### Finding the biaxial strain in the (001) plane that gives MgZnS2 (Cm) a wanted density

Question: at what biaxial strain in the (001) plane is the density of MgZnS2 (Cm) equal to 2.991 g/cm³, within 0.006 g/cm³? Method: PBEsol calculations with Quantum ESPRESSO 7.5. The choice is limited to -1.2, 0, +1.2 and +2.4 %, the only settings at which runs can be made.

The first run, at +1.2 %, gives 3.028 g/cm³.

The current value is too high. Since stretching a crystal usually lowers its density, we choose +2.4 %, and the result is 2.990 g/cm³. This meets the target within the tolerance, and the search ends.